The task is to find the biaxial strain in the (0001) plane at which SiGe7 (P3m1) has a mean nearest-neighbour distance of 2.4573 Å, within 0.0010 Å, using PBEsol calculations in GPAW. Here the choice is restricted: a run can be set up at 0, +1, +2 and +3 %, but nowhere else.

The search opens at 0 %, with a result of 2.4346 Å. The result so far is too low, and physics points the way: stretching a crystal usually moves its atoms apart. Moving accordingly to +2 % gives 2.4539 Å. Closer, but not close enough. Pushing on to +3 % gives 2.4595 Å. The two neighbouring settings +2 % and +3 % straddle the target of 2.4573 Å, but neither result is close enough to count. The smaller miss belongs to +3 %, with 2.4595 Å. Joining the two results with a straight line puts the target at about +2.6 %.